At which pressure does the volume per atom of Li2Te (antifluorite) come to 22.97 Å³, within 0.08 Å³? This is answered by PET-OMat-S calculations carried out in UPET 0.3.1. Results can be obtained at 0, 0.5, 1 and 2 GPa and at no intermediate or additional settings.

At 0.5 GPa, a value of 22.55 Å³ is obtained.

It is known that pressure lowers the volume per atom. With the current value too low, 0 GPa was therefore chosen next, and 23.00 Å³ was obtained.

With this, 22.97 Å³ is matched within the tolerance after two runs, and the search is closed.